**Lattice parameter c of LaC2 (I4/mmm) as a function of pressure**

We search for the pressure that brings the lattice parameter c of LaC2 (I4/mmm) to 6.464 Å within 0.006 Å, using PBEsol in VASP. The setup permits calculations at 0, 2.5, 5, 7.5 and 10 GPa and at no other settings.

We start at 10 GPa and obtain 6.409 Å. The current result is too low, and pressure usually shortens the lattice parameters. The search therefore tries 5 GPa next and obtains 6.464 Å. This is close enough to 6.464 Å to meet the tolerance, so no further runs follow.